For ZnCdTe2 (P3m1), we search for the biaxial strain in the (0001) plane that gives an in-plane stress of -2.23 GPa, with a tolerance of 0.30 GPa. The calculations use PBEsol in GPAW. Runs can only be done at the following settings: -3, -1.5, +1.5 and +3 %.

The first setting is +1.5 %, which gives 1.21 GPa. We know that more stretching needs more tensile stress. With the current value too high, that points towards -3 %, and the run there gives -2.74 GPa.

The target lies between the results at -3 % and +1.5 %, so we try -1.5 %, which lies in between. It gives -1.32 GPa. Between -3 % and -1.5 % there is no further setting to try, and neither of them lands within the tolerance of the target. Of the two, -3 % comes closest with -2.74 GPa. If we draw a straight line between the results, -2.23 GPa is reached at about -2.5 %.